It is to be determined at which share of S replaced by Se the band gap of SnS2 (Fd-3m) reaches 2.0 eV, within 0.1 eV. This is answered by calculations with HSE06@PBE in GPAW. The geometries are those obtained from an earlier relaxation with PBE. Runs are possible at the following settings only: 0, 25, 50, 87.5 and 100 %.

The first run is made at 100 % and gives 0.9 eV. The first run was made at the extreme setting of the range, and the value obtained there was too low. Only settings on one side remain, so 50 % is run next. It gives 1.1 eV. To continue the change that moved the value toward the target, the next run is placed at 25 %. The result is 1.5 eV. Moving on in the same direction, a run at 0 % is made, giving 2.0 eV. This result is accepted as within the tolerance, and the search is concluded.